Crystals that contain arsenic: selection by effective electron mass

Task: find which of 13 crystals that contain arsenic has an effective electron mass of 0.356 mₑ, within 0.010 mₑ. The effective electron mass is calculated for one candidate at a time with mBJ in VASP. Structures used here come from an earlier relaxation with r2SCAN.

The band gap of each candidate is known from earlier calculations and is listed below.

```json
[
  {"candidate": "Sr2Ca2As2O", "structure": "Cmm2", "band gap (eV)": 1.839},
  {"candidate": "InAsO4", "structure": "Cmmm", "band gap (eV)": 2.067},
  {"candidate": "Al4As3P", "structure": "I-42m", "band gap (eV)": 2.115},
  {"candidate": "Al4Ga2As3P3", "structure": "Pm", "band gap (eV)": 2.033},
  {"candidate": "In4As3P", "structure": "I-42m", "band gap (eV)": 0.791},
  {"candidate": "ZnCdSn2As2P2", "structure": "P1", "band gap (eV)": 0.906},
  {"candidate": "Bi3AsTe5Se", "structure": "Cm", "band gap (eV)": 0.806},
  {"candidate": "In3As2P", "structure": "Cmc2_1", "band gap (eV)": 0.928},
  {"candidate": "BeCdGe2As4", "structure": "I-4", "band gap (eV)": 0.937},
  {"candidate": "Li2SbAsO6", "structure": "R3", "band gap (eV)": 5.152},
  {"candidate": "Mg2GeSnAs2P2", "structure": "C2", "band gap (eV)": 1.907},
  {"candidate": "Na4HgAs2", "structure": "R-3m", "band gap (eV)": 1.672},
  {"candidate": "GaAs", "structure": "zinc blende", "band gap (eV)": 1.541}
]
```

Among crystals that contain arsenic, a larger band gap has mostly gone with a larger effective electron mass in earlier results, and the search uses this to choose the next candidate.

1. Starting with InAsO4, the calculated effective electron mass is 0.285 mₑ.
2. The value falls short of the target. Next is Al4As3P, which has a larger band gap (2.115 eV). Result: 0.347 mₑ.

The value agrees with 0.356 mₑ within tolerance, which identifies this crystal as the one being searched for.